## AlCuTe2 (P3m1): biaxial strain in the (0001) plane required for a given strain normal to the plane

At which biaxial strain in the (0001) plane does the strain normal to the plane of AlCuTe2 (P3m1) come to -0.37 %, within 0.06 %? This is determined by calculations with LDA in CP2K. Only -1, -0.5, +0.5 and +1 % are available as settings for the runs.

The initial calculation is made at +1 % and returns -0.55 %. Status: the value is too low. It is known that a crystal that is stretched in a plane usually gets thinner across it. Setting -0.5 % lies on the side this indicates, and its result is 0.29 %. A straight line through the last two runs reaches the target at about +0.68 %. The nearest available setting, +0.5 %, gives -0.27 %. No available setting meets the target. Settings +0.5 % and +1 % are adjacent and bracket -0.37 %, yet both miss it by more than the tolerance. Closest result: +0.5 %, with -0.27 %. A straight line between the two results crosses the target near +0.68 %.